To find the strain along [11-20] under uniaxial stress giving NbN (WC type) a mean nearest-neighbour distance of 2.211 Å (tolerance 0.001 Å), a series of r2SCAN calculations was run in VASP. Permitted settings for the runs: -3, -2, -1 and 0 %.

The first run, at 0 %, gives 2.230 Å.

Stretching a crystal usually moves its atoms apart, and the value so far is too high. The next run accordingly uses -2 % and yields 2.217 Å.

A linear estimate from the last two points puts the target near -2.9 %. The run at -3 %, the closest available setting, gives 2.211 Å.

This meets the target of 2.211 Å within the tolerance, and the search stops here.